For WMo2Si6 (C222), we search for the strain along [001] under uniaxial stress at which the mean nearest-neighbour distance equals 2.544 Å within 0.002 Å. All runs use r2SCAN in GPAW 26.7.0. Runs are possible at -2.4, -1.6, -0.8 and 0 %, and at no other setting.

We start at 0 % and obtain 2.559 Å. We know that stretching a crystal usually moves its atoms apart. With the current value too high, this points to -1.6 %, which yields 2.531 Å. A linear estimate puts the target at about -0.86 %. The closest available setting is -0.8 %, which yields 2.545 Å. The search ends at -0.8 %, where the value of 2.545 Å meets the target, after three runs.